The task is to find the biaxial strain in the (001) plane at which the in-plane stress of TiWO5 (Pmc2_1) reaches -0.77 GPa, to within 0.10 GPa. Calculations with PET-OMAD-S in UPET 0.3.1 are used to answer it. For this study, calculations are possible at -2, -1, +1 and +2 % and at no other setting.

Starting at -1 %, the value obtained is -0.45 GPa. It is known that more stretching needs more tensile stress. As the present value is too high, the next run uses -2 %, which returns -0.98 GPa. The search ends without a match. Settings -2 % and -1 % are adjacent and bracket the target of -0.77 GPa, yet both fall outside tolerance. -2 % comes closest with -0.98 GPa, and linear interpolation places the target at roughly -1.6 %.